Which biaxial strain in the (001) plane brings the effective hole mass of LaScAl2O6 (Imm2) to 1.18 mₑ, within 0.01 mₑ? vdW-DF calculations in SIESTA 5.4.2 give the answer. All crystal structures had been relaxed with another method, r2SCAN, before these runs. Runs are possible only at -1.6, -0.8, 0, +0.8 and +1.6 %.

First run at 0 %: 1.15 mₑ.

That is too low, and one run does not show which way to go, so a second run follows at +1.6 %: 1.24 mₑ.

Drawing a straight line through the last two results puts the target near +0.53 %. The closest available setting is +0.8 %, which gives 1.18 mₑ.

This meets the target of 1.18 mₑ within tolerance, and no further runs are needed.

All runs described above, in the order they were made:

| strain (%) | hole mass (mₑ) |
|---|---|
| 0 | 1.15 |
| 1.6 | 1.24 |
| 0.8 | 1.18 |